A target maximum zone-centre phonon frequency without LO shift among crystals that contain nickel

The question: which of 10 crystals that contain nickel has a maximum zone-centre phonon frequency without LO shift of 255 cm⁻¹, within 8 cm⁻¹? We calculate the maximum zone-centre phonon frequency without LO shift with PET-OMat-S in UPET, one candidate at a time. The table below gives the mean atomic mass of each candidate, which is known beforehand.

```
candidate     structure  mean atomic mass (u)
VNi2Si             Pmm2                  49.1
CoNiPd             I4mm                  74.7
Ni3IrSn4            R3m                 105.4
MnNi2Sn         Heusler                  72.8
Al2NiRu          P4/mmm                  53.4
NiIrSi4          P4/mmm                  60.5
MnCo6Ni5           P3m1                  58.5
Mn2Ni2N            Cmmm                  48.3
NiSiAs     half-Heusler                  53.9
CoNi2Sn         Heusler                  73.8
```

The choice is guided by earlier results for crystals that contain nickel, in which those with a higher mean atomic mass mostly have a lower maximum zone-centre phonon frequency without LO shift.

Starting with NiIrSi4, we get 424 cm⁻¹. Since the result is above the target, we pick CoNiPd, with a higher mean atomic mass of 74.7 u. Result: 258 cm⁻¹. So this is the crystal we wanted, and the search ends here.